### Finding the biaxial strain in the (001) plane that gives TiNb3O8 (Immm) a chosen mean nearest-neighbour distance

Which biaxial strain in the (001) plane gives TiNb3O8 (Immm) a mean nearest-neighbour distance of 2.0055 Å, within 0.0020 Å? Runs with CHGNet 0.3.0 in the chgnet package settle it. Calculations can be done at -3, -2, -1 and 0 % and at no other setting.

First run: 0 %, result 2.0194 Å.

So far the result is too high. Because stretching a crystal usually moves its atoms apart, the search moves to −1 %, which gives 2.0058 Å. This is within the tolerance of the target, so the search ends.